# Finding the biaxial strain in the (001) plane that gives Ta2O5 (Pmm2) its target volume per atom

This search fixes the biaxial strain in the (001) plane for which Ta2O5 (Pmm2) reaches a volume per atom of 12.443 Å³, give or take 0.040 Å³. Calculations: PBE, VASP 6.6.1. The setup allows runs at -2, -1, 0, +1 and +2 % and at no other settings.

Starting point +2 %. Result: 13.132 Å³. The value so far is too high. Since stretching a crystal usually gives it more volume, the next run moves to +1 %, which gives 12.941 Å³. Drawing a straight line through the last two points puts the target near -1.6 %. At -2 %, the nearest option, we obtain 12.429 Å³. This is within the tolerance, so the search stops here.